The band gap of crystals that contain lead: locating a chosen value

To find which of 10 crystals that contain lead reaches a band gap of 0.91 eV within 0.08 eV, calculations with PBEsol in ABINIT are made candidate by candidate. Before these calculations, the structures were relaxed with another method, PBE. Each candidate's mean atomic mass is known beforehand and appears in the table below.

| candidate | structure | mean atomic mass (u) |
|---|---|---|
| Si3Ge4Pb | Amm2 | 73 |
| Mg2Pb | antifluorite | 85 |
| Sr2ZrPbO6 | Amm2 | 57 |
| PbSbAsO6 | P312 | 56 |
| Zn2Pb2TeSe3 | Fmm2 | 114 |
| CsPbF3 | cubic perovskite | 79 |
| ZnPb2Se2S | I-4m2 | 112 |
| MgSnPb4Se4S2 | P2/m | 113 |
| SrSn2PbO6 | Fm-3m | 63 |
| SrSnPb2 | P4/mmm | 155 |

Earlier results for crystals that contain lead show that those with a higher mean atomic mass mostly have a smaller band gap, which guides the choice among these candidates.

First comes Mg2Pb, with a band gap of 0.00 eV. Next, because the value is too low, comes PbSbAsO6, whose mean atomic mass of 56 u is lower. Its result is 1.92 eV. On a straight line through the two latest results, the target lies near a mean atomic mass of 71 u. Among the remaining candidates, Si3Ge4Pb (73 u) is closest and yields 0.00 eV. Linear estimation from the last two results suggests a mean atomic mass of about 65 u. Nearest among those left is SrSn2PbO6, with 63 u, which gives 0.91 eV. Since this is within the tolerance of the target value, this crystal is the one that was looked for, found after four runs.